Setting the mean nearest-neighbour distance of AgGaS2 (I-42d) by adjusting the thickness of a film with (110) faces

Question: for which thickness of a film with (110) faces is the mean nearest-neighbour distance of AgGaS2 (I-42d) equal to 2.295 Å, within 0.002 Å? I settle it with calculations at the r2SCAN+D4 level in the unnamed plane-wave code. For the calculations, I am limited to 4.1, 6.1, 8.2 and 10.2 Å.

My first calculation is at 4.1 Å, and the result is 2.266 Å. I began with the setting at the end of the range. The value there is too low, so the remaining candidates all lie on one side, and I continue with 6.1 Å, which gives 2.280 Å. The direction was right, the step too small, so I try 8.2 Å further on, which gives 2.294 Å. With this I have met the target of 2.295 Å after three runs.

The following table gathers the runs in sequence, from the first to the last.

| thickness (Å) | mean nearest-neighbour distance (Å) |
|---|---|
| 4.1 | 2.266 |
| 6.1 | 2.280 |
| 8.2 | 2.294 |